Calculations at the PBEsol level in VASP were used to locate the biaxial strain in the (0001) plane at which Ti2AlN (P6_3/mmc) attains a density of 4.340 g/cm³, to within 0.010 g/cm³. Runs can be carried out only at -2.4, -1.2, 0, +1.2 and +2.4 %, with no intermediate settings.

We began at 0 %, which yields 4.404 g/cm³.

It is known that stretching a crystal usually lowers its density. As the value reached so far is too high, the search moves to the side this points to, where +1.2 % gives 4.333 g/cm³. This value is within the tolerance, so the search ends after two runs.